Among 15 crystals that contain strontium, one with a formation energy of -0.5636 eV/atom, within 0.1000 eV/atom, is sought. The formation energy is calculated for one candidate at a time at the PBEsol level with SIESTA. The following table lists the candidates together with their mean nearest-neighbour distance, taken from earlier calculations.

| candidate | mean nearest-neighbour distance (Å) |
|---|---|
| SrTl (CsCl type) | 3.5027 |
| BaSrZr2O6 (Fm-3m) | 2.2530 |
| RbSrLaWO6 (F-43m) | 2.1902 |
| SrTiO3 (P4/mbm) | 2.1098 |
| Sr5Sb2PO12 (P-1) | 2.0232 |
| Sr3Ru2Br2O5 (I4/mmm) | 2.3385 |
| Sr2TeSe (R-3m) | 3.1679 |
| SrAl4 (I4/mmm) | 2.7787 |
| SrLaBi (Imm2) | 3.3727 |
| Sr2LaNbO6 (P4/mmm) | 2.2454 |
| SrZrAl2O6 (P4/mmm) | 1.9838 |
| SrCuSb (P6_3/mmc) | 2.8628 |
| SrAuBi (P6_3/mmc) | 3.0480 |
| Sr2NbAlO6 (P4/mmm) | 2.0843 |
| Sr2NbBiTe6 (P-3m1) | 2.9767 |

For crystals that contain strontium, it is known from earlier results that the formation energy is mostly higher where the mean nearest-neighbour distance is larger. This relation is applied when candidates are chosen. The search begins with Sr2TeSe, for which a formation energy of -2.0046 eV/atom is calculated. Since this result is too low, a crystal with a larger mean nearest-neighbour distance is selected next: SrTl, with 3.5027 Å, which gives -0.5513 eV/atom. This crystal is therefore the one sought, and the search was ended after two runs.